The aim here is to find the share of Co replaced by Ni that gives ZrHfCo4Si4 (Cmmm) a volume per atom of 13.654 Å³, within 0.008 Å³. I ran the calculations with MACE-MPA-0 in MACE. The available settings are 0, 25, 50, 75 and 100 %. No runs are possible between or beyond these values.

At 100 %, the first run gave 13.698 Å³.

The first run, made at the limit of the available settings, produced a value that was too high. All remaining candidates therefore lay on one side of it, and of these I took 50 %, which gave 13.597 Å³.

A linear estimate from the last two runs points to about 78 %. I used 75 %, the closest available setting, and it gave 13.650 Å³.

Since this lies within the tolerance, no further runs were needed. The search took three runs in total.